**Control of the density of AlAs (zinc blende) through the biaxial strain in the (111) plane**

At which biaxial strain in the (111) plane does the density of AlAs (zinc blende) come to 3.59 g/cm³, within 0.01 g/cm³? We answered this with PBEsol calculations in VASP. Only -2, -1, 0, +1 and +2 % are available as settings for the runs.

Starting at +1 %, we obtain 3.64 g/cm³.

The current result is too high. Because stretching a crystal usually lowers its density, the search moved to +2 %, which gave 3.59 g/cm³.

The search stops here, since the result matches 3.59 g/cm³ within the tolerance.